Hunting for a particular bulk modulus among crystals that contain phosphorus

Which of 15 crystals that contain phosphorus has a bulk modulus of 62 GPa, to within 1 GPa? To find out, the bulk modulus is calculated for one candidate at a time with PET-OMAD-S+D3(BJ) in UPET 0.3.1.

Here are the candidates alongside their mean nearest-neighbour distance, as found in earlier calculations.

| candidate | structure | mean nearest-neighbour distance (Å) |
|---|---|---|
| Ga2AsP | P3m1 | 2.358 |
| AlGa5As4P2 | R3 | 2.373 |
| In5SbAs2P2 | I-4m2 | 2.590 |
| AsP | R3m | 2.410 |
| Al3SbP2 | P3m1 | 2.391 |
| AlGa2P3 | P3m1 | 2.336 |
| Al2Ga4P3N3 | C222 | 2.033 |
| Ga4SbAs2P | P-42m | 2.412 |
| Ga4InP5 | I-4m2 | 2.356 |
| In4As3P | Amm2 | 2.567 |
| Ga5SbAs2P2 | Cm | 2.377 |
| Al5InP6 | P3m1 | 2.358 |
| GaAlP2 | R3m | 2.339 |
| Al5GaAs2P4 | Cm | 2.359 |
| Al4InP5 | R3m | 2.360 |

Earlier results for crystals that contain phosphorus show that those with a larger mean nearest-neighbour distance mostly have a lower bulk modulus, which helps to guide the choice.

For Al5GaAs2P4, the first crystal calculated, the bulk modulus is 82 GPa. Since the value is above the target, a crystal with a larger mean nearest-neighbour distance comes next. In4As3P, whose mean nearest-neighbour distance is 2.567 Å, yields 62 GPa. With that result, the search has found its crystal, after two runs.